This section searches 11 crystals of space group R3m that contain phosphorus for one whose formation energy is −0.5331 eV/atom, within 0.0200 eV/atom. Each candidate is calculated separately with PBEsol in ABINIT. Known values of the mean atomic mass for all candidates are given in the table.

| candidate | mean atomic mass (u) |
|---|---|
| In3B2As3P2 | 65 |
| In5As4P | 90 |
| Ga5As2P3 | 59 |
| AlIn3As2P2 | 73 |
| In4Sb2AsP | 101 |
| Al5As2P3 | 38 |
| Al4GaP5 | 33 |
| GaInP2 | 62 |
| Al2SbP | 52 |
| AlInP2 | 51 |
| Al5Sb2P3 | 47 |

The choice was guided by a trend found in earlier results for crystals of space group R3m that contain phosphorus: where the mean atomic mass is higher, the formation energy is mostly higher as well. The first calculation, for Al2SbP, yields a formation energy of −0.2680 eV/atom. This result is too high, so a crystal with a lower mean atomic mass is taken next: Al4GaP5, with 33 u. It gives −0.5416 eV/atom. Its value lies within the tolerance, and it is thus the crystal sought.